This section describes a search for the biaxial strain in the (0001) plane at which the calculated density of CoNi5O6 (P-3m1) equals 7.044 g/cm³ within 0.009 g/cm³. All runs used AM05 as implemented in VASP 6.6.1. Runs are available at -1.2, 0, +1.2 and +2.4 % and at no other settings.

The initial setting of 0 % results in 7.098 g/cm³. Given that stretching a crystal usually lowers its density, and that the value found so far is too high, the search continues at +2.4 %. The result there is 6.984 g/cm³. The last two values, joined by a straight line, point to about +1.1 %. Since +1.2 % is the closest available setting, it was used next and gives 7.039 g/cm³. With the target of 7.044 g/cm³ now matched within the tolerance, the search ends after three runs.